For AlAs (wurtzite) we seek the strain along [0001] under uniaxial stress that brings its density to 3.501 g/cm³, allowing a tolerance of 0.005 g/cm³. The calculations are run with rVV10 in Quantum ESPRESSO. We are restricted to the settings -2, -1, 0, +1 and +2 %, since runs are possible at these and at no others.

We begin at +1 % and obtain 3.514 g/cm³.

Our value is too high at this stage. Since stretching a crystal usually lowers its density, the next setting to try is +2 %, and it gives 3.491 g/cm³.

No available setting meets the tolerance. The target, 3.501 g/cm³, falls between the results at the neighbouring settings +1 % and +2 %, and the nearer of them is +2 %, giving 3.491 g/cm³. Interpolating linearly between the two, we would reach the target at roughly +1.6 %.